Among 13 crystals that contain magnesium, which one comes to an elastic constant C12 of 81.95 GPa, within 4.00 GPa? To find out, MACE-MPA-0 calculations are run in MACE, one crystal at a time. Earlier calculations give the following values of formation energy for the candidates.

| candidate | structure | formation energy (eV/atom) |
|---|---|---|
| MgTiO3 | R3c | −3.092 |
| Sr2MgReO6 | Fm-3m | −2.608 |
| MgTiPd2 | P4/mmm | −0.641 |
| SrMgSO | R3m | −2.078 |
| MgPbSeC | R3m | 0.496 |
| MgHfO3 | R3m | −3.007 |
| Mg3Zn2CdSe6 | P3m1 | −0.962 |
| LiMg2Sc3In2 | P-4m2 | −0.271 |
| Mg2Zn3CdS6 | P3m1 | −0.972 |
| MgSiAs2 | R-3m | −0.138 |
| Mg2Ge | antifluorite | −0.271 |
| Lu3MgO | Pm-3m | −1.247 |
| MgAl4PbO8 | F-43m | −2.662 |

For crystals that contain magnesium, earlier results suggest that formation energy and elastic constant C12 move in opposite directions: a higher formation energy usually means a lower elastic constant C12. This is how the candidates are chosen.

First calculated: Mg2Ge, giving 27.36 GPa.

Since the value lies below the target, we take Lu3MgO, whose formation energy is lower at −1.247 eV/atom. Its result is 66.52 GPa.

Below the target. Next is Sr2MgReO6, with a formation energy of −2.608 eV/atom, which is lower. The calculation gives 81.86 GPa.

That matches the target 81.95 GPa within the tolerance, and the search ends after three runs.